Which of 13 crystals that contain rubidium has a maximum zone-centre phonon frequency without LO shift of 447.4 cm⁻¹, within 10.0 cm⁻¹? We calculate the maximum zone-centre phonon frequency without LO shift for one candidate at a time with LDA in GPAW 26.7.0. For each candidate, the mean nearest-neighbour distance is available from previous calculations and is listed below.

\begin{tabular}{lrr}
\hline
candidate & structure & mean nearest-neighbour distance (Å) \\
\hline
RbNaPb2I6 & P4/mmm & 3.32 \\
Rb2Te & P6\_3/mmc & 3.54 \\
RbScSe2 & R-3m & 2.84 \\
RbZn4As3 & P4/mmm & 2.61 \\
RbLi4La & P6/mmm & 3.22 \\
RbNaPb2Br6 & P4/mmm & 3.11 \\
RbCaCl3 & cubic perovskite & 2.83 \\
Rb2PdTe2 & Immm & 2.99 \\
RbPbI3 & cubic perovskite & 3.32 \\
CsRbMgSe2 & P-4m2 & 2.96 \\
RbNaPb2F6 & P4/mmm & 2.43 \\
Rb3ICl2 & P-6m2 & 3.27 \\
Cs2RbBiF6 & Fm-3m & 2.49 \\
\hline
\end{tabular}

For crystals that contain rubidium, earlier results suggest that the maximum zone-centre phonon frequency without LO shift is mostly lower where the mean nearest-neighbour distance is larger. We let this guide the search.

Starting with Rb2PdTe2, we get 208.7 cm⁻¹. To bring the result up, we choose RbNaPb2F6, whose mean nearest-neighbour distance is smaller at 2.43 Å. The calculation gives 446.6 cm⁻¹. With 446.6 cm⁻¹, RbNaPb2F6 meets the target of 447.4 cm⁻¹, and the search ends after two runs.